Selecting from crystals of three elements a crystal with a wanted mean nearest-neighbour distance

Find, among 8 crystals of three elements, one with a mean nearest-neighbour distance of 1.501 Å within 0.030 Å. Each candidate is calculated in turn with LDA in CP2K.

For each candidate, the mean atomic mass is given:

```
candidate,mean atomic mass (u)
VCrO4 (Cmcm),27.8
Al3Ga2As5 (C2),59.5
CrMoS4 (P-6m2),46.0
Ga4Se3S (Cm),68.5
TiTeSe (P3m1),84.8
B8SbN7 (Fmm2),19.1
GaAlAs2 (R-3m),61.6
Si4GeSn3 (P2),67.6
```

Earlier results for crystals of three elements show mean atomic mass and mean nearest-neighbour distance mostly rising together: a higher mean atomic mass, a larger mean nearest-neighbour distance. The next candidate is chosen accordingly.

1. Calculating Al3Ga2As5 first yields a mean nearest-neighbour distance of 2.436 Å.
2. This is too high, so a crystal with a lower mean atomic mass comes next: B8SbN7, with a mean atomic mass of 19.1 u. It gives 1.509 Å.

The search ends at B8SbN7, which gives 1.509 Å, after two runs.